This memo tracks a search: for ZnTe (zinc blende), what isotropic strain brings the pressure to 3.22 GPa within 0.08 GPa? Each run uses PBE in the unnamed code. For this study, runs are limited to -2.09, -1.97, -0.73, +0.3 and +1.36 %, with nothing in between.

First up is +1.36 %, giving −1.59 GPa. So far the result is too low. We know that compressing the lattice raises the pressure, so that points to −0.73 % as the next setting. It gives 1.00 GPa.

From the last two runs, a linear estimate lands at about −2.52 %. The closest setting we can use is −2.09 %. Result: 3.18 GPa. That result is within the tolerance, which wraps up the search after three runs.